## Which of the crystals of space group I4_1md has the wanted heat capacity at 300 K?

Among 16 crystals of space group I4_1md, I look for one with a heat capacity at 300 K of 21.3 J/(K·mol of atoms), allowing 0.3 J/(K·mol of atoms) either way. Each candidate is calculated separately with PET-OMAD-S in UPET. I start from the mean nearest-neighbour distance of each candidate, known from earlier calculations:

<table>
<tr><th>candidate</th><th>mean nearest-neighbour distance (Å)</th></tr>
<tr><td>HfGeO4</td><td>1.913</td></tr>
<tr><td>TaAs</td><td>2.596</td></tr>
<tr><td>RuSiO4</td><td>1.806</td></tr>
<tr><td>NbN</td><td>2.212</td></tr>
<tr><td>WAs</td><td>2.544</td></tr>
<tr><td>GeSnO4</td><td>1.913</td></tr>
<tr><td>TaN</td><td>2.213</td></tr>
<tr><td>SiGeO4</td><td>1.789</td></tr>
<tr><td>MoP</td><td>2.438</td></tr>
<tr><td>HfSnO4</td><td>2.068</td></tr>
<tr><td>TaP</td><td>2.510</td></tr>
<tr><td>LaAlGe</td><td>2.731</td></tr>
<tr><td>LaAlSi</td><td>2.698</td></tr>
<tr><td>NbP</td><td>2.519</td></tr>
<tr><td>WP</td><td>2.445</td></tr>
<tr><td>MoAs</td><td>2.536</td></tr>
</table>

For crystals of space group I4_1md, earlier results suggest that the heat capacity at 300 K is mostly higher where the mean nearest-neighbour distance is larger. I let this guide the search.

For LaAlSi, the first crystal I calculate, the result is 23.2 J/(K·mol of atoms).

Since the value is too high, I choose a crystal with a smaller mean nearest-neighbour distance, namely WP at 2.445 Å. Its result is 21.7 J/(K·mol of atoms).

Fitting a straight line through the two latest results, I estimate a mean nearest-neighbour distance of about 2.378 Å. No remaining crystal is closer than MoP, with 2.438 Å, which gives 21.5 J/(K·mol of atoms).

This candidate is the one I wanted, found after three runs.